**Finding the biaxial strain in the (001) plane that gives Al2GaN3 (Cmc2_1) a chosen band gap**

This section looks for the biaxial strain in the (001) plane that gives Al2GaN3 (Cmc2_1) a band gap of 3.461 eV, allowing a tolerance of 0.007 eV. The calculations were carried out with WC in GPAW 26.7.0. All structures had first been relaxed with PBEsol, and these relaxed structures were then used for the calculations. For this part of the report, the only settings that could be modelled were -2.4, -1.6, -0.8 and 0 %.

The first run, at 0 %, gives 3.349 eV. The first run used the setting at one end of the available range, and the value it gave was too low. This meant that only the settings on one side of it were left to try, so the next run used −0.8 %, which gave 3.422 eV.

The last two runs, joined by a straight line, point to about −1.23 %. At −1.6 %, the closest setting to that, the value is 3.460 eV. As this falls within the tolerance, no further runs were needed.